We look for a crystal among 12 tungsten vacancies in crystals that contain sulfur whose defect formation energy is 6.094 eV, to within 0.060 eV. Each candidate is calculated in turn with PBE+D3(BJ), using GPAW 26.7.0. The table below gives the maximum shift of a host atom of the candidates, as obtained in earlier calculations.

```
candidate  crystal structure                                              defect  max. shift of a host atom (Å)
W2TeS3                  Imm2           W vacancy (site 3 of 3), cell of 23 atoms                           0.12
WMoSeS3                 P3m1           W vacancy (site 1 of 2), cell of 35 atoms                           0.08
NbWSe2S2                P3m1                         W vacancy, cell of 23 atoms                           0.11
NbWS4                  P-6m2                         W vacancy, cell of 23 atoms                           0.08
TaWSe2S2               P-6m2                         W vacancy, cell of 23 atoms                           0.09
WMoSe2S2                P3m1          W vacancy (next to 6 Se), cell of 35 atoms                           0.11
W2SeS3                  P3m1  W vacancy (next to 3 S and 3 Se), cell of 23 atoms                           0.12
W4TeS7                  P3m1           W vacancy (site 3 of 4), cell of 35 atoms                           0.32
WMoTeS3                 P3m1                         W vacancy, cell of 23 atoms                           0.30
TaWS4                  P-6m2                         W vacancy, cell of 23 atoms                           0.08
WSeS                   P-3m1           W vacancy (next to 6 S), cell of 35 atoms                           0.31
W4Se3S5                   Pm           W vacancy (site 2 of 4), cell of 23 atoms                           0.49
```

Among tungsten vacancies in crystals that contain sulfur, a larger maximum shift of a host atom has mostly gone together with a lower defect formation energy in earlier results. The search uses this as a guide.

We start with the W vacancy in W4TeS7, which gives 5.963 eV. Since the value is too low, the next candidate is the W vacancy in WMoTeS3, with a smaller maximum shift of a host atom of 0.30 Å. Its result is 3.389 eV. The step to the W vacancy in WMoTeS3 increased the distance to the target. Clearly the maximum shift of a host atom does not account for everything, so we continue. To bring the value up, we go to a smaller maximum shift of a host atom. The candidate the W vacancy in WMoSeS3, at 0.08 Å, gives 6.411 eV. That is above the target, so we choose the W vacancy in W2TeS3, whose maximum shift of a host atom of 0.12 Å is larger. It gives 6.069 eV. It matches the target of 6.094 eV within the tolerance, and the search stops after four runs.